Using PBEsol in the unnamed code, we searched for the share of Sn replaced by Ti that brings the mean nearest-neighbour distance of SnO2 (rutile) to 2.0048 Å, with a tolerance of 0.0060 Å. Our runs are restricted to 0, 25, 50, 75 and 100 %, which means any answer must come from among these points.

The first run, at 0 %, gave 2.0657 Å.

Since the first result was too high and had come from a setting at the edge of the range, every remaining candidate lay on a single side of it. The search moved to 50 %, and this run gave 1.9645 Å.

Following a straight line through the previous two results, we expected to meet the target at about 30 %. The closest available setting, 25 %, gave 2.0015 Å.

That is close enough to the target of 2.0048 Å, and no further runs were needed.

The table below lists all runs described so far, in the order in which they were made.

| share replaced (%) | mean nearest-neighbour distance (Å) |
|---|---|
| 0 | 2.0657 |
| 50 | 1.9645 |
| 25 | 2.0015 |